The task is to find the biaxial strain in the (001) plane at which IrO2 (rutile) has a c-axis Drude plasma energy of 3.08 eV, within 0.01 eV. I use PBEsol calculations in VASP for it. The available runs cover 0, +0.8, +1.6 and +2.4 %, with nothing in between.

The first result, at +0.8 %, is 3.16 eV. Too high so far, and one point does not show which way to move. A second run at 0 % gives 3.23 eV. A straight line through the last two runs reaches the target at about +1.71 %. The nearest setting available is +1.6 %, and it gives 3.09 eV. That is within the tolerance, and the search stops here.